Among 10 crystals that contain zinc, I looked for one with a Young's modulus of 68.2 GPa (within 4.0 GPa), calculating the candidates one after another with SevenNet-0 in SevenNet 0.13.0. Earlier calculations already give the volume per atom for every candidate, as listed here:

| candidate | structure | volume per atom (Å³) |
|---|---|---|
| Ti2ZnNiO6 | R3 | 10.5 |
| MgZn5Cd2S8 | P3m1 | 22.0 |
| Zn4TeSe3 | P3m1 | 25.1 |
| Zn2Al2CdO6 | R3m | 11.5 |
| Zn4CdO5 | Cm | 13.2 |
| Zn2Hg2Te3Se | Pmm2 | 31.5 |
| Zn5Te4Se | R3m | 28.4 |
| TaZnO3 | cubic perovskite | 12.8 |
| HfZnO3 | R-3 | 11.9 |
| Zn2SiO4 | Pbam | 9.5 |

The choice of candidates is guided by earlier results for crystals that contain zinc, in which a larger volume per atom has mostly gone together with a lower Young's modulus. Starting with Zn5Te4Se, the calculation gives 44.1 GPa. The value falls short, so the next choice is MgZn5Cd2S8, whose volume per atom of 22.0 Å³ is smaller. Its result is 62.5 GPa. The result is too low, so a crystal whose volume per atom is smaller comes next. That is Zn4CdO5 (13.2 Å³), which gives 90.0 GPa. Unfortunately this one ends without a hit. Every result so far, read together with the rule that steered the search, points to a volume per atom between 13.2 Å³ and 22.0 Å³, and none of the candidates we haven't tried yet lies in that range. For the record, MgZn5Cd2S8 came closest to 68.2 GPa with 62.5 GPa.